Which of 9 crystals that contain tin has a maximum zone-centre phonon frequency without LO shift of 686.1 cm⁻¹, within 10.0 cm⁻¹, is settled here by calculating the candidates one after another with PBE in CP2K 2026.2. Listed in the following table is the bulk modulus of each candidate, as obtained in earlier calculations.

```json
[
  {"candidate": "Si3Ge4Sn (P-43m)", "bulk modulus (GPa)": 65},
  {"candidate": "HgSnAsN (P3m1)", "bulk modulus (GPa)": 54},
  {"candidate": "TiSi2SnO8 (Immm)", "bulk modulus (GPa)": 220},
  {"candidate": "SnO2 (rutile)", "bulk modulus (GPa)": 152},
  {"candidate": "MgSnO3 (R-3)", "bulk modulus (GPa)": 132},
  {"candidate": "GeSn2C (P-4m2)", "bulk modulus (GPa)": 65},
  {"candidate": "Si2Ge3Sn (Imm2)", "bulk modulus (GPa)": 61},
  {"candidate": "Si6SnPb (R3m)", "bulk modulus (GPa)": 65},
  {"candidate": "Si5GeSn2 (Pmm2)", "bulk modulus (GPa)": 66}
]
```

Within crystals that contain tin, earlier results show that the maximum zone-centre phonon frequency without LO shift is mostly higher where the bulk modulus is higher. This tendency guides the selection.

A first calculation for MgSnO3 yields 589.3 cm⁻¹. Too low a result points to a higher bulk modulus, and SnO2, at 152 GPa, is calculated next, yielding 684.1 cm⁻¹. Here the tolerance is met, and this crystal is the one that was looked for.